The task is to find the strain along [100] under uniaxial stress at which YScTi2O7 (C2) has a band gap of 3.758 eV, within 0.005 eV. For this, calculations are made with PBEsol in VASP 6.6.1. For this question, the settings at which runs can be carried out are -2, -1, 0, +1 and +2 %, and no others.

The search is started at 0 %, where 3.744 eV is obtained. Since the value is too low and the right direction is not yet known, a second run is made at +1 %. This gives 3.768 eV. For the target of 3.758 eV, the two neighbouring settings 0 % and +1 % bracket the value, but each misses it by more than the tolerance. The closest result is therefore taken: 3.768 eV, obtained with +1 %. A linear estimate places the target at about +0.6 %.